Tuning the mean nearest-neighbour distance of HfTi5C3N3 (Cm) by biaxial strain in the (100) plane

The question here is which biaxial strain in the (100) plane gives HfTi5C3N3 (Cm) a mean nearest-neighbour distance of 2.1223 Å, within 0.0005 Å, and we settled it with PET-MAD-S 1.6 calculations in UPET 0.3.1. The available runs are restricted to 0, +1.2, +2.4 and +3.6 %, and intermediate settings were not computed.

The search began at 0 %, where the value is 2.1250 Å. With the first run at an extreme setting giving too high a value, there was only one way to go, and +1.2 % was run next, giving 2.1234 Å. From a straight line through the two latest points, the target should lie at about +2.0 %. The closest setting, +2.4 %, gives 2.1221 Å. That is close enough to the target, 2.1223 Å, and the search stops here after three runs.